At what biaxial strain in the (11-20) plane does MnBiO3 (R3m) reach a volume per atom of 13.11 Å³, to within 0.03 Å³? Calculations with PET-OMat-S in UPET 0.3.1 answer this. We can run calculations at -3, -2, -1 and 0 % and at no other settings.

A first calculation at −3 % yields 12.79 Å³.

As stretching a crystal usually gives it more volume, and the result so far is too low, −1 % is tried next. It yields 13.12 Å³.

That is within the tolerance, and the search is complete.

By interpolation between the runs, exactly 13.11 Å³ would fall at about −1.06 %.